# Mean nearest-neighbour distance of Hf (hcp) as a function of shear strain between [0001] and [11-20]

For Hf (hcp), the shear strain between [0001] and [11-20] is adjusted until the calculated mean nearest-neighbour distance lies within 0.01 Å of 3.11 Å. All runs use PET-OMat-S in UPET. Runs can be performed at 0, +1.5, +3 and +4.5 %, and at no other setting.

At 0 % the calculation yields 3.13 Å. With +1.5 %, the next run gives 3.11 Å. This setting was chosen because the first run, made at the outermost available setting, gave a value above the target, which leaves settings on one side only. The result lies within the tolerance, so the search ends here.